A numerical search through crystals of space group Pm for a wanted longitudinal speed of sound

Using CP2K with LDA, I determine which of 11 crystals of space group Pm has a longitudinal speed of sound of 4.6 km/s, to within 0.1 km/s, by calculating one candidate after another.

For each candidate the volume per atom is available from earlier calculations and is listed here.

```json
[
  {"candidate": "CdCoSb2S2", "volume per atom (Å³)": 20.0},
  {"candidate": "Bi3Sb", "volume per atom (Å³)": 33.1},
  {"candidate": "ZnCd3Se4", "volume per atom (Å³)": 26.0},
  {"candidate": "HgSnTeSe", "volume per atom (Å³)": 26.6},
  {"candidate": "Cd4Te2SeS", "volume per atom (Å³)": 29.6},
  {"candidate": "ZnSnTeSe", "volume per atom (Å³)": 27.3},
  {"candidate": "AlGa2InSb4", "volume per atom (Å³)": 29.3},
  {"candidate": "Al2Ga2SbAs3", "volume per atom (Å³)": 23.6},
  {"candidate": "Al2GaInSb4", "volume per atom (Å³)": 29.5},
  {"candidate": "SbP3", "volume per atom (Å³)": 19.8},
  {"candidate": "Cd4TeSeS2", "volume per atom (Å³)": 27.2}
]
```

For crystals of space group Pm, earlier results show the volume per atom and the longitudinal speed of sound mostly moving in opposite directions: a larger volume per atom, a lower longitudinal speed of sound. I choose the candidates with this in mind.

1. My first calculation is for ZnSnTeSe. It gives 2.7 km/s.
2. Too low. The next candidate has a smaller volume per atom: SbP3 (19.8 Å³). The result is 4.6 km/s.

This is the crystal sought. The search is complete.